Question: which of these 12 crystals of space group R-3m reaches a longitudinal speed of sound of 3.7 km/s, within 0.2 km/s? I answer it by calculating candidates one by one with PBEsol in GPAW 26.7.0.

Earlier calculations give the mean nearest-neighbour distance of each candidate, as listed below.

<table>
<tr><th>candidate</th><th>mean nearest-neighbour distance (Å)</th></tr>
<tr><td>MgPd</td><td>2.70</td></tr>
<tr><td>NiO</td><td>2.06</td></tr>
<tr><td>ScInN2</td><td>2.26</td></tr>
<tr><td>BaMgC2O6</td><td>1.53</td></tr>
<tr><td>CdPbTe2</td><td>3.06</td></tr>
<tr><td>MnPt</td><td>2.67</td></tr>
<tr><td>RbLuTe2</td><td>3.16</td></tr>
<tr><td>InBiTe2</td><td>3.16</td></tr>
<tr><td>MgSnN2</td><td>2.22</td></tr>
<tr><td>TiTaGe2</td><td>2.57</td></tr>
<tr><td>CsYSe2</td><td>3.03</td></tr>
<tr><td>LaTlSe2</td><td>3.07</td></tr>
</table>

Earlier results for crystals of space group R-3m show that those with a larger mean nearest-neighbour distance mostly have a lower longitudinal speed of sound. I use this to choose the next candidate.

First I calculate MgSnN2: 7.3 km/s. The value is too high, so the next candidate is RbLuTe2, with a larger mean nearest-neighbour distance of 3.16 Å. It yields 3.0 km/s. I draw a straight line through the last two results. It meets the target at a mean nearest-neighbour distance near 3.01 Å, so I take CsYSe2, with 3.03 Å, and get 3.7 km/s. The result is within the tolerance, so this is the crystal I wanted.